The question addressed here is the biaxial strain in the (001) plane needed for the in-plane stress of TaNbCN (P4/mmm) to reach −8.77 GPa within 2.00 GPa. It is answered by PBE calculations run in GPAW 26.7.0. Calculations are available only at -2.4, -1.2, +1.2 and +2.4 %.

Beginning at +1.2 %, the calculation returns 8.86 GPa. So far the value is too high. It is known that more stretching needs more tensile stress. The next run accordingly used −2.4 % and obtained −21.75 GPa. A straight line through the last two runs reaches the target at about −0.9 %. The nearest available setting is −1.2 %, which gives −10.01 GPa. At −1.2 %, the value is −10.01 GPa, within the tolerance of the target. This completes the search after three runs.